**Search among crystals of three elements for a target electronic permittivity**

This section records a search among 10 crystals of three elements for one with an electronic permittivity of 2.33, within 0.20. Each candidate was calculated in turn with PBE in VASP 6.6.1.

Values of the band gap from earlier calculations are available for all candidates. They are listed here.

```json
[
  {"candidate": "GaAlN2 (P4/mmm)", "band gap (eV)": 0.96},
  {"candidate": "GeSnC14 (P-4m2)", "band gap (eV)": 1.67},
  {"candidate": "CsK3Br4 (Im-3m)", "band gap (eV)": 3.81},
  {"candidate": "MgSiP2 (I-42d)", "band gap (eV)": 1.37},
  {"candidate": "Li8SeS3 (Pm-3m)", "band gap (eV)": 3.09},
  {"candidate": "LiTaO3 (cubic perovskite)", "band gap (eV)": 2.33},
  {"candidate": "CsTlI2 (P4/mmm)", "band gap (eV)": 2.74},
  {"candidate": "Na3LiBr4 (P-43m)", "band gap (eV)": 4.25},
  {"candidate": "Na2TiCl6 (Fm-3m)", "band gap (eV)": 2.00},
  {"candidate": "Si5PbC6 (P31m)", "band gap (eV)": 2.01}
]
```

I relied on a trend seen in earlier results for crystals of three elements: where the band gap is larger, the electronic permittivity mostly falls.

The first candidate is CsTlI2, and its electronic permittivity comes out as 4.45. Too high, so I looked for a larger band gap and took CsK3Br4 (3.81 eV). The result is 2.84. A straight line through the last two results puts the target at a band gap of about 4.15 eV. Of the remaining candidates, Na3LiBr4 comes nearest, at 4.25 eV. It gives 2.39. So this is the crystal that the search was meant to find, reached after three runs.